This search goes through 11 crystals that contain phosphorus until one reaches a maximum zone-centre phonon frequency without LO shift of 301.59 cm⁻¹ within 10.00 cm⁻¹. Calculations use SCAN in VASP, one candidate at a time.

Earlier calculations give the following values of mean nearest-neighbour distance for the candidates.

\begin{tabular}{lrr}
\hline
candidate & structure & mean nearest-neighbour distance (Å) \\
\hline
Al2GaAsP2 & I-4m2 & 2.38 \\
Al2BAsP2 & I-4m2 & 2.23 \\
In4As3P & P-43m & 2.59 \\
SnP & rock salt & 2.78 \\
AlP & zinc blende & 2.37 \\
GaP & zinc blende & 2.36 \\
MgBe2P2 & P-3m1 & 2.29 \\
BP & zinc blende & 1.96 \\
In2SbP & P-4m2 & 2.65 \\
Al4As3P & P-43m & 2.41 \\
Ga2SbP & P-4m2 & 2.47 \\
\hline
\end{tabular}

For crystals that contain phosphorus, earlier results link a larger mean nearest-neighbour distance to a lower maximum zone-centre phonon frequency without LO shift in most cases. This trend guides which candidate is tried next.

1. We start with GaP. Its maximum zone-centre phonon frequency without LO shift comes out as 359.89 cm⁻¹.
2. Above the target, so the search turns to a larger mean nearest-neighbour distance. Al4As3P, at 2.41 Å, yields 399.92 cm⁻¹.
3. This runs against the rule of thumb. The result for Al4As3P lies further from the target, so the mean nearest-neighbour distance does not tell the whole story. Since the value is too high, we choose Ga2SbP, whose mean nearest-neighbour distance is larger at 2.47 Å. The result is 337.42 cm⁻¹.
4. Joining the last two results by a straight line gives a mean nearest-neighbour distance of about 2.50 Å. In4As3P, with 2.59 Å, is nearest among those left and yields 294.68 cm⁻¹.

This crystal matches the target of 301.59 cm⁻¹, and the search ends after four runs.